# Screening crystals of space group F-43m that contain tin for a target shear modulus

Goal: find one of 10 crystals of space group F-43m that contain tin with a shear modulus of 14.7 GPa, within 2.0 GPa. Candidates are calculated one by one with PET-OMat-S in UPET 0.3.1. The table lists the mean nearest-neighbour distance of each candidate from earlier calculations.

| candidate | mean nearest-neighbour distance (Å) |
|---|---|
| NiCuAgSn | 2.7087 |
| YMgAuSn | 3.0993 |
| CsRbSnBr6 | 2.9409 |
| SnSiO4 | 1.6701 |
| NbNi4Sn | 2.5474 |
| Fe2CoSn | 2.5855 |
| GeSnO4 | 1.7669 |
| CsRbSnCl6 | 2.7596 |
| HfNi4Sn | 2.5753 |
| CsRbSnI6 | 3.2036 |

Among crystals of space group F-43m that contain tin, a larger mean nearest-neighbour distance mostly goes with a lower shear modulus. Earlier results show this, and the search uses it.

The first candidate is NiCuAgSn. Its shear modulus comes out as 29.6 GPa. Too high. We pick a candidate with a larger mean nearest-neighbour distance, YMgAuSn (3.0993 Å). The result is 14.6 GPa. This is the one that was looked for. The search stops after two runs.